# Biaxial strain in the (001) plane as a control on the in-plane stress of SnSe (rock salt)

To determine the biaxial strain in the (001) plane that gives SnSe (rock salt) an in-plane stress of −2.918 GPa (within 0.300 GPa), I performed calculations with PBE in GPAW. Calculations are available only at the following settings: -2, -1, +1 and +2 %.

The run at +1 %, with which I began, gives 1.242 GPa. It is known that more stretching needs more tensile stress. With the current value too high, this points me towards −2 %, where the result is −3.032 GPa. With this result inside the tolerance, no further runs are needed. The search took two runs.